Pressure required for a target minimum direct gap of PbTe (rock salt)

Calculations with HSE06 in VASP determine the pressure at which the minimum direct gap of PbTe (rock salt) comes to 0.93 eV, within 0.01 eV. The crystal structures were relaxed beforehand with PBEsol. Calculations are available only at 0, 1, 2 and 3 GPa.

Starting at 0 GPa gives 1.10 eV. Since the first run, at an extreme setting, came out too high, only the settings on one side remain. Setting 2 GPa follows and gives 0.99 eV. By a straight line through the last two results, the target lies at about 3.1 GPa. Run at the nearest setting, 3 GPa: 0.93 eV. The result is within the tolerance, so the search stops here, after three runs.